Calculations with PBEsol in VASP determine the share of Sn replaced by Pb that brings the density of Ge2Sn3C (I-4m2) to 6.332 g/cm³ within 0.100 g/cm³. The available settings are limited to 0, 16.7, 66.7, 83.3 and 100 %.

At 100 %: 8.031 g/cm³. The first run used the extreme setting, and its value was too high, so only settings on one side remain. Next is 83.3 %, giving 7.736 g/cm³. The last two runs, joined by a straight line, put the target near 4 %. At 0 %, the closest setting available: 5.962 g/cm³. A straight line through the last two results points to about 17 %. The nearest setting, 16.7 %, gives 6.341 g/cm³. The search is complete after four runs, as this result lies within tolerance.